# Finding a target minimum direct gap among crystals that contain antimony

Starting from 13 crystals that contain antimony, candidates were calculated one by one with LAK in VASP to find one with a minimum direct gap of 2.512 eV, within 0.080 eV. All crystal structures came from an earlier relaxation with r2SCAN.

The mean atomic mass of every candidate was already known and is listed below.

```
candidate	structure	mean atomic mass (u)
AlGaIn2Sb2As2	Cm	89.96
Ga2SbAs	Pmm2	84.03
K2NbSbO6	Pmm2	38.89
AgSbSeS	R3m	85.17
Mg6Sb3As	R-3m	58.60
Al2GaSb3	Imm2	81.49
Al5SbAs3P	Cm	51.24
K2AuSbCl6	Fm-3m	60.96
Al2SbAs	Pmm2	62.66
BaSrSb2O6	Cm	56.45
FeSbO2F2	C2/c	41.27
Al2In4Sb3P3	Cm	80.95
GaSbO4	C2/m	42.58
```

Earlier results for crystals that contain antimony showed that those with a higher mean atomic mass mostly had a smaller minimum direct gap. This guided the choice of candidates.

The first candidate was AgSbSeS, with a minimum direct gap of 1.106 eV. Since the value was too low, BaSrSb2O6 was calculated next, as its mean atomic mass of 56.45 u was lower. The result was 2.262 eV. From the last two results, a straight line pointed to a mean atomic mass of about 50.24 u. The remaining crystal closest to this was Al5SbAs3P, with 51.24 u. Its result was 1.712 eV. The result for Al5SbAs3P moved away from the target, against the rule of thumb, so the mean atomic mass was not all that mattered. The search continued. Since the value was too low, K2NbSbO6 was calculated next, as its mean atomic mass of 38.89 u was lower. The result was 2.469 eV. This crystal satisfied the target within the tolerance, and no further candidates were checked.